### Finding the share of Se replaced by S at which CdSe (wurtzite) reaches a target lattice parameter a

At which share of Se replaced by S does the lattice parameter a of CdSe (wurtzite) reach 4.14 Å, within 0.01 Å? We answer this with PBEsol+D3 calculations in SIESTA. The available settings are 0, 16.7, 50, 83.3 and 100 %. Runs at any other setting are not possible.

We start at 100 %. The result is 4.10 Å. We started at an extreme setting. The value there is too low. This leaves settings on one side only. Next comes 83.3 %, with a result of 4.13 Å. It is within the tolerance. So two runs were enough to reach the target.